We wish to determine the strain along [110] under uniaxial stress that brings the volume per atom of GeSn (I-4m2) to 23.514 Å³, to within 0.020 Å³. The calculations are made in SIESTA 5.4.2 with PBEsol. It should be kept in mind that runs are possible at 0, +1.2, +2.4 and +3.6 % and at no other settings.

A first calculation is made at +1.2 %. The result is 23.373 Å³. Our result is too low, and we use what is known to decide the next step. As stretching a crystal usually gives it more volume, the appropriate setting is +2.4 %. With it we obtain 23.514 Å³. This is within the tolerance of the target, so the search ends here after two runs.